The aim is to find, among 12 crystals of space group P-4m2 that contain nitrogen, one whose density is 5.1 g/cm³ within 0.1 g/cm³. Candidates are done one at a time, with MACE-MPA-0 in MACE. The mean atomic mass of each candidate is already known:

| candidate | mean atomic mass (u) |
|---|---|
| Y2AlInN4 | 47.0 |
| Mn2NCl | 39.8 |
| AlInSb2N4 | 55.2 |
| AlBN2 | 16.5 |
| ScInN2 | 46.9 |
| In3BP2N2 | 55.7 |
| VFeN2 | 33.7 |
| AlInSbN | 69.4 |
| ScAlN2 | 25.0 |
| ScGaN2 | 35.7 |
| In4Sb3N | 104.8 |
| KTiCuN2 | 35.7 |

In crystals of space group P-4m2 that contain nitrogen, mean atomic mass and density mostly rise together, according to earlier results. So a higher mean atomic mass points to a higher density. This guides the choice.

The first candidate is In4Sb3N. Its density comes out at 5.8 g/cm³. The result lies above the target. Next is AlInSbN, with a lower mean atomic mass of 69.4 u. It gives 5.6 g/cm³. This is above the target. A candidate with a lower mean atomic mass is needed, and In3BP2N2 (55.7 u) is chosen. It gives 5.4 g/cm³. The result is above the target, so a crystal with a lower mean atomic mass comes next. This is Y2AlInN4, with 47.0 u. Its result is 5.2 g/cm³. This crystal matches the target. The search ends after four runs.